The aim is to find the share of Nb replaced by Ta at which the bulk modulus of Nb6HgSn (Pm-3) equals 183.7 GPa to within 0.7 GPa. Calculations were performed with SevenNet-l3i5 in SevenNet 0.13.0. Within this data set, the setting takes the values 33.3, 50, 83.3 and 100 % only.

At 33.3 %, the first calculation yields 172.4 GPa. An end setting was used first and its value is too low. Only one side is left to search, and 50 % comes next, with 175.3 GPa.

A straight line through the last two runs reaches the target at about 98 %. The nearest available setting is 100 %, which gives 185.5 GPa. The runs at 50 % and 100 % lie on either side of the target. The intermediate setting 83.3 % gives 182.2 GPa. The target of 183.7 GPa lies between the results for the neighbouring settings 83.3 % and 100 %, but neither is within the tolerance. The closest is 83.3 %, with 182.2 GPa. Linear interpolation between the two results reaches the target at about 91 %.